Tuning the strain normal to the plane of MgZnCd2O4 (P3m1) by biaxial strain in the (10-10) plane

This search varies the biaxial strain in the (10-10) plane for MgZnCd2O4 (P3m1). The target is a strain normal to the plane of −1.4 %, give or take 0.3 %. The calculations use SevenNet-l3i5 in SevenNet 0.13.0. Calculations can be done for -2.4, -1.2, +1.2 and +2.4 % and for no other setting.

We start at +2.4 %. The result is −2.9 %. So far the result is too low. Since a crystal that is stretched in a plane usually gets thinner across it, the next run uses −1.2 %. The result is 1.5 %. A linear estimate from the last two runs points to about +1.2 %. We run at +1.2 %, the closest setting available. The result is −1.5 %. The result lies within the tolerance. No further runs are needed.